Using CP2K with PBEsol, we calculate the formation energy of 11 crystals that contain vanadium one at a time, until one reaches -2.4628 eV/atom within 0.1000 eV/atom.

The following table gives the volume per atom for each candidate, as obtained in earlier calculations.

| candidate | structure | volume per atom (Å³) |
|---|---|---|
| TaVO5 | P-1 | 10.945 |
| VPbSbN | P3m1 | 20.330 |
| Ti3V2WSi2 | Pm | 14.479 |
| NbVO5 | Pmn2_1 | 13.146 |
| Ti2NbVSi8 | C222 | 13.692 |
| VN | rock salt | 8.523 |
| TaVRu2 | P4/mmm | 14.410 |
| TaNb2VO10 | Cm | 13.264 |
| NbVO4 | P-4m2 | 9.842 |
| V2FeW | Heusler | 12.838 |
| Ta2VAl9 | Fmmm | 15.425 |

Among crystals that contain vanadium, a larger volume per atom has mostly gone together with a higher formation energy in earlier results. This helps us decide which candidate to try next.

The calculation for Ta2VAl9 comes first and gives -0.2946 eV/atom. That lies above the target, so we look for a smaller volume per atom. The choice is NbVO4, whose volume per atom is 9.842 Å³, and the result is -2.4388 eV/atom. This crystal is the one we were looking for, so the search ends here.